Finding the share of Mn replaced by Hf at which Ta3Mn3Sb2 (Pmm2) reaches a target formation energy

We want a formation energy of 0.105 eV/atom for Ta3Mn3Sb2 (Pmm2), within 0.010 eV/atom. The setting to change is the share of Mn replaced by Hf. All runs are PBE calculations in the unnamed plane-wave code. The available settings are 0, 33.3, 66.7 and 100 %. Runs at any other setting are not possible.

We begin with 66.7 % and obtain -0.064 eV/atom. Too low. With only one point, the direction is unclear. A run at 0 % gives 0.111 eV/atom. That is within the tolerance, so the search stops here. To hit 0.105 eV/atom exactly, the setting would be about 2.3 %, interpolated between the runs.